# Finding the biaxial strain in the (001) plane that gives ZrHfO4 (Cmmm) a chosen effective hole mass

The task is to find the biaxial strain in the (001) plane at which ZrHfO4 (Cmmm) has an effective hole mass of 2.05 mₑ, within 0.01 mₑ, using PBE in CP2K 2026.2. Calculations are available only at 0, +0.5, +1 and +1.5 %.

The first run, at 0 %, gives 1.92 mₑ. Too low at the end of the range: the first run leaves only one side to search. Running +1 % next gives 2.01 mₑ. A straight line through the last two runs reaches the target at about +1.44 %. The nearest available setting, +1.5 %, gives 2.07 mₑ. The neighbouring settings +1 % and +1.5 % bracket the target of 2.05 mₑ, but neither result lies within the tolerance. The closest is +1.5 %, with 2.07 mₑ. A straight line between the two results reaches the target at about +1.33 %.